Runs with PBEsol+D3(BJ) in SIESTA 5.4.2 search for the number of layers that brings the effective electron mass of MgCdCl4 (C2/m) to 0.43 mₑ, within 0.01 mₑ. The crystal structures were relaxed beforehand with PBE+D3(BJ). At 1, 2, 3 and 5 layers a run is possible, and at no other setting.

At 3 layers, the first result is 0.41 mₑ.
Too low so far. With a single point the direction is unknown, so 5 layers is tried next, giving 0.39 mₑ.
The result drifted from the target. Reversing to 2 layers gives 0.43 mₑ.
Close enough to 0.43 mₑ. The search stops after three runs.

All runs described above are listed below in the order they were made.

| layers | electron mass (mₑ) |
|---|---|
| 3 | 0.41 |
| 5 | 0.39 |
| 2 | 0.43 |